# Selecting one of the crystals that contain calcium by its density

The search covers 13 crystals that contain calcium. Target: a density of 3.36 g/cm³, within 0.10 g/cm³. Each run is one vdW-DF-cx calculation in SIESTA for one candidate.

We already have the mean atomic mass for all candidates. They are listed here.

```
candidate              mean atomic mass (u)
Ca3BiN (Pm-3m)                        68.64
SrCaSn2O6 (P4/mmm)                    46.11
CaMgGe (half-Heusler)                 45.67
CaH12Br2O6 (P321)                     14.67
Ca2PdO3 (Immm)                        39.10
Ca2GaCuTe4 (I-42m)                    90.48
Ca2O (R-3m)                           32.05
Ca2HfSnO6 (C2/m)                      47.34
CaLi4ZnSn2 (R-3m)                     46.33
CaY2Te4 (P2/m)                       104.04
Ca2Zn5O7 (R3m)                        37.07
Ca2MgS3 (Cc)                          33.44
CaIr2 (cubic Laves)                  141.51
```

We use a trend from earlier results. In crystals that contain calcium, the density is mostly higher when the mean atomic mass is higher.

For Ca2MgS3, the first candidate, the density is 1.97 g/cm³. This is too low. So the next crystal should have a higher mean atomic mass. We take Ca2HfSnO6, with mean atomic mass 47.34 u. It gives 6.11 g/cm³. From a straight line through the two most recent points, a mean atomic mass of about 38.11 u is expected to meet the target. Among those left, Ca2PdO3 (39.10 u) is nearest, and its result is 4.96 g/cm³. The result is above the target. Next: a crystal with a lower mean atomic mass, namely Ca2Zn5O7 (37.07 u). Result: 4.61 g/cm³. Result: no match. By the search rule and the data so far, the mean atomic mass should lie between 33.44 u and 37.07 u. The remaining candidates all fall outside this range. Closest result: Ca2Zn5O7, with 4.61 g/cm³.